### Search over pressure for the volume per atom of Ti2In3Au3 (Amm2)

Target: volume per atom of Ti2In3Au3 (Amm2) at 17.8 Å³ ± 0.1 Å³. Variable: pressure. Method MACE-MPA-0, program MACE 0.3.16. Runs are available only at 0, 1.5, 3, 4.5 and 6 GPa.

The first calculation, at 0 GPa, gives 18.9 Å³.

The result is too high, and pressure lowers the volume per atom. That points to 3 GPa, which was run next and gives 18.3 Å³.

From a linear fit to the last two runs, target near 5.5 GPa. Closest setting 6 GPa gives 17.9 Å³.

That meets the tolerance. No further runs needed.